At which pressure does the density of CrMo3CN3 (Pm) reach 8.648 g/cm³, within 0.007 g/cm³? We answer this with PBEsol calculations in VASP 6.6.1. Runs can be performed at 0, 1.5, 3 and 6 GPa, but not at any intermediate setting.

Starting at 0 GPa, we obtain 8.615 g/cm³.

Given that pressure raises the density, we step from a result that is too low to 1.5 GPa. There we find 8.649 g/cm³.

This lies within the tolerance, which completes the search.

Between the calculated points, a value of exactly 8.648 g/cm³ corresponds to about 1.46 GPa.